Calculations at the r2SCAN+D3(BJ)-ATM level in the unnamed plane-wave code were used to locate the share of Ti replaced by Zr at which BaTiO3 (cubic perovskite) attains a band gap of 3.16 eV, to within 0.08 eV. Runs can be carried out only at 0, 25, 50, 75 and 100 %, with no intermediate settings.

Starting at 25 %, we obtain 2.44 eV. With the value below the target and only one point available, we added a run at 75 %, which yields 3.11 eV. This value is within the tolerance, so the search ends after two runs.